Effective electron mass across crystals of three elements: a targeted search

Target: an effective electron mass of 0.670 mₑ ± 0.100 mₑ. Candidates: 11 crystals of three elements. Method: r2SCAN+rVV10, VASP, one candidate per run. The structures used here come from an earlier relaxation carried out with r2SCAN.

Earlier calculations give the following values of minimum direct gap for the candidates.

| candidate | structure | minimum direct gap (eV) |
|---|---|---|
| InCdBr3 | Pnma | 2.6 |
| HfSn3O8 | I-42m | 2.6 |
| GeSn3O8 | Pmmm | 1.5 |
| TiRuO3 | R3c | 0.6 |
| MgZnSe2 | R3m | 2.2 |
| WPbO4 | P2_13 | 4.8 |
| SnPbO3 | cubic perovskite | 3.2 |
| Al3In5N8 | P3m1 | 0.9 |
| Y12SiO20 | I23 | 3.4 |
| CsMnI3 | P6_3/mmc | 2.8 |
| ZrWO5 | I4mm | 1.8 |

Earlier results for crystals of three elements show that those with a larger minimum direct gap mostly have a larger effective electron mass. This guides the choice of candidates. The calculation of GeSn3O8, as first candidate, yields 0.211 mₑ. Since the value lies below the target, ZrWO5 is chosen for its larger minimum direct gap of 1.8 eV. Its result is 0.468 mₑ. On a linear estimate the target corresponds to a minimum direct gap of about 2.0 eV. Among those left, MgZnSe2 lies closest with 2.2 eV. Its result is 0.155 mₑ. Against the rule of thumb, MgZnSe2 lies further from the target than before. The minimum direct gap evidently does not decide the matter alone, and the search goes on. Since the value lies below the target, CsMnI3 is chosen for its larger minimum direct gap of 2.8 eV. Its result is 1.875 mₑ. Since the value lies above the target, InCdBr3 is chosen for its smaller minimum direct gap of 2.6 eV. Its result is 0.703 mₑ. This crystal meets the target of 0.670 mₑ, which concludes the search after five runs.